# Finding a specified linear thermal expansion coefficient at 300 K among crystals of space group Pm-3m that contain nitrogen

Which of 11 crystals of space group Pm-3m that contain nitrogen has a linear thermal expansion coefficient at 300 K of 6.1 ×10⁻⁶/K, within 0.2 ×10⁻⁶/K? We answer this by calculating one candidate at a time with PBEsol in VASP.

For each candidate, the formation energy is known from previous calculations, as listed here.

| candidate | formation energy (eV/atom) |
|---|---|
| Zr3HfN4 | -1.972 |
| Hf4C3N | -1.325 |
| ZrHf3N4 | -1.974 |
| Ca3GeN | -0.809 |
| Zr3TiN4 | -1.914 |
| ScIn3N4 | -0.366 |
| Zr4C3N | -1.232 |
| Lu3InN | -1.083 |
| La3InN | -0.943 |
| Ti3InN4 | -1.171 |
| ZrIn3N4 | -0.243 |

The choice is guided by earlier results for crystals of space group Pm-3m that contain nitrogen. In those, crystals with a higher formation energy mostly show a larger linear thermal expansion coefficient at 300 K.

The first candidate is ZrIn3N4. Its linear thermal expansion coefficient at 300 K comes out as 11.9 ×10⁻⁶/K.

That is too high, so a crystal with a lower formation energy is next: Zr3TiN4, with a formation energy of -1.914 eV/atom. It gives 6.5 ×10⁻⁶/K.

The value exceeds the target. A candidate with a lower formation energy is ZrHf3N4 (-1.974 eV/atom), and its result is 6.1 ×10⁻⁶/K.

That meets the target of 6.1 ×10⁻⁶/K, so the search stops with this crystal.